### Locating the target transverse speed of sound in a screen of crystals of space group Fmm2

We look for a crystal among 11 crystals of space group Fmm2 with a transverse speed of sound of 3.033 km/s, to within 0.060 km/s. Each run covers one candidate, with PET-OMat-S in UPET.

The table lists the volume per atom of each candidate as obtained in earlier calculations.

```
candidate   volume per atom (Å³)
W3Si5Ge                    13.95
TiTa3Si2                   16.01
Mg6SbAs2P                  24.94
HfTa3Si2                   16.71
Ni3W4                      13.94
ZrTa3Si2                   16.90
W3Si4Ge2                   14.23
Si3Ge4SnC8                 11.98
Si2Ge3Sn3                  27.35
AlCu2Sn3                   19.77
Ga3InAs2N2                 18.28
```

The choice is guided by earlier results for crystals of space group Fmm2: there, a larger volume per atom mostly means a lower transverse speed of sound.

1. HfTa3Si2 comes first and gives 2.859 km/s.
2. The result is below the target, so the next candidate has a smaller volume per atom. TiTa3Si2, at 16.01 Å³, gives 3.059 km/s.

The target of 3.033 km/s is met, and the search ends with this crystal.